This search aims to find which of 9 crystals of three elements reaches a minimum direct gap of 1.1 eV, to within 0.1 eV. The calculations use LDA in Quantum ESPRESSO, one crystal after another. All values refer to crystal structures that were relaxed beforehand with r2SCAN.

The mean atomic mass of all candidates is already available and is shown below.

```
candidate            mean atomic mass (u)
ZrHf3O8 (P-42m)                        63
BaGeO3 (P2_12_12_1)                    52
ZnGeO3 (R-3)                           37
HfWO5 (Pm)                             63
Ag2GeS3 (Cmc2_1)                       64
AlB2N3 (Cc)                            15
HfMoO5 (I4mm)                          51
GeSnO4 (Pnc2)                          43
TlAu3S2 (C2/m)                        143
```

The choice is guided by a trend seen in earlier results for crystals of three elements: those with a higher mean atomic mass mostly have a smaller minimum direct gap.

The first candidate is TlAu3S2, and its minimum direct gap comes out at 0.6 eV. The value lies below the target. A lower mean atomic mass is needed, and Ag2GeS3, with 64 u, gives 0.6 eV. Being too low, the result points towards a lower mean atomic mass, so HfMoO5 is tried next. Its mean atomic mass is 51 u, and it yields 0.9 eV. A linear estimate places the target at a mean atomic mass of around 42 u, so the next candidate is GeSnO4, whose mean atomic mass is 43 u. It gives 1.4 eV. The search closes here with nothing found. The results so far, read together with the rule that guided each choice, place the wanted mean atomic mass between 43 u and 51 u. No candidate left to try lies in that range, and the closest any result came was HfMoO5's 0.9 eV.